## Finding a crystal with a chosen effective electron mass among crystals that contain indium

This section searches 17 crystals that contain indium for an effective electron mass of 0.619 mₑ within 0.030 mₑ. Each candidate is calculated in turn with r2SCAN in GPAW 26.7.0.

Previous calculations already determine the band gap for every candidate, which the table summarises.

```
candidate           band gap (eV)
Sc3InO6 (Pc)                 4.43
InTlB2O6 (R-3)               2.14
AlInCu2O4 (P2/m)             1.39
AlIn5As5P (Pm)               0.49
In2CdSnP4 (I-42m)            0.90
Al2InAsP2 (Imm2)             1.57
In2CdS4 (Ama2)               1.46
KHf2InO6 (P4/mmm)            0.45
ScInO3 (P3m1)                2.80
AlInO3 (Imma)                2.48
AlGa2In3As6 (Cm)             0.48
Al5InP4N2 (Pm)               0.87
YSc2In2N5 (C2/m)             1.83
Sc2AlInSi4O14 (C2)           4.59
In2CdSe4 (I-4)               1.44
Rb2InAgCl6 (Fm-3m)           1.52
InBi3Te5Se (Cm)              0.65
```

For crystals that contain indium, earlier results link a larger band gap to a mostly larger effective electron mass, and the search relies on this link.

The search starts at Al2InAsP2, whose effective electron mass is 0.338 mₑ.

The result is too low. A larger band gap points to ScInO3, with 2.80 eV, and the calculation gives 0.375 mₑ.

To bring the result up, we take a crystal with a larger band gap, namely Sc3InO6 at 4.43 eV. Its result is 0.619 mₑ.

With this value within the tolerance, the search has found its crystal after three runs.